**Finding the biaxial strain in the (001) plane that gives LaScTa2O8 (Cm) the wanted in-plane stress**

I want to find the biaxial strain in the (001) plane at which LaScTa2O8 (Cm) has an in-plane stress of -1.64 GPa, to within 0.40 GPa. The runs use PBEsol in the unnamed code. The setup allows runs at -1.5, -0.75, +0.75 and +1.5 %, with no settings in between or beyond these.

The first run, at +0.75 %, gives 1.77 GPa. So far the result is too high. It is known that more stretching needs more tensile stress. That points to -1.5 % as the next setting, and it gives -3.66 GPa. Linearly, the last two runs point to about -0.66 %. The run at -0.75 %, as close as the settings allow, gives -1.80 GPa. The target of -1.64 GPa is now met within the tolerance, so the search ends after three runs.